## Finding a crystal with a chosen volume per atom among crystals of three elements

The task is to find, among 15 crystals of three elements, a crystal whose volume per atom is 27.240 Å³ within 0.800 Å³. The calculations use PBEsol+D3 in GPAW 26.7.0. They are done one candidate at a time. The table gives the known mean atomic mass of each candidate:

| candidate | mean atomic mass (u) |
|---|---|
| ZnIn2S4 (spinel) | 60.5 |
| CsCdCl3 (cubic perovskite) | 70.3 |
| AlInO3 (R3c) | 38.0 |
| Al3AsP2 (Cm) | 36.3 |
| Ga6AsP5 (P3m1) | 54.0 |
| CsNa2Sb (Heusler) | 75.2 |
| ZnAl2O4 (spinel) | 26.2 |
| CaAl2Si2 (P-3m1) | 30.0 |
| AlGa2P3 (Cc) | 43.2 |
| GaAlSb2 (Pmn2_1) | 85.1 |
| GaInSe2 (R3m) | 85.6 |
| CsCdBr3 (cubic perovskite) | 97.0 |
| Na3PS4 (I-43m) | 28.5 |
| MgGeAs2 (P3m1) | 61.7 |
| LaGaO3 (cubic perovskite) | 51.3 |

Earlier results on crystals of three elements help here. Where the mean atomic mass is higher, the volume per atom is mostly larger. The next candidate is chosen on this basis.

We start with ZnIn2S4. The result is 20.578 Å³. Below the target, so we move to a higher mean atomic mass. GaAlSb2 (85.1 u) yields 28.436 Å³. The result is too high. CsNa2Sb has a lower mean atomic mass, namely 75.2 u. It comes out at 31.062 Å³. CsNa2Sb did not behave as the rule of thumb predicts. Its result is further from the target. The mean atomic mass is only part of the picture. We are above the target. We pick a crystal with a lower mean atomic mass. That is MgGeAs2, with 61.7 u, and it gives 24.485 Å³. The linear estimate from the last two results is a mean atomic mass of about 67.4 u. Among the remaining candidates, CsCdCl3 is nearest, with 70.3 u. The result is 27.782 Å³. This crystal is the one sought. The search took five runs.